Picking one of the crystals of space group Pm that contain nitrogen by its bulk modulus

The target was a bulk modulus of 114.79 GPa, within 4.00 GPa, and the candidates were 9 crystals of space group Pm that contain nitrogen. I calculated them one at a time with PET-OMAD-S in UPET 0.3.1. Earlier calculations had given the formation energy for every candidate, listed below.

| candidate | formation energy (eV/atom) |
|---|---|
| HfSi3Ge2N8 | -0.8554 |
| Al3GaInB3N8 | -0.8486 |
| SiGeSnN4 | -0.3558 |
| AlIn7N8 | -0.1676 |
| SiGe3Sn2N8 | -0.1923 |
| Ga2In2AsN3 | -0.1491 |
| AlIn5Sb4N2 | 0.1046 |
| GaIn3SbN3 | 0.1566 |
| Sc3Ga3In2N8 | -0.8455 |

For crystals of space group Pm that contain nitrogen, a higher formation energy had mostly gone with a lower bulk modulus in earlier results. I chose candidates with that in mind.

The search began with Al3GaInB3N8, for which I got 223.85 GPa. The result was above the target, so the next candidate needed a higher formation energy. I chose AlIn5Sb4N2 (0.1046 eV/atom), which gave 56.43 GPa. A linear estimate from the previous two results put the target at a formation energy near -0.2277 eV/atom. Next was SiGe3Sn2N8, whose formation energy of -0.1923 eV/atom was the closest left, and it came out at 157.69 GPa. Joining the last two results with a straight line gave about -0.0665 eV/atom for the formation energy needed. I picked Ga2In2AsN3 (-0.1491 eV/atom), the nearest one left, and got 112.87 GPa. That matched the target of 114.79 GPa within the tolerance, which made this crystal the answer.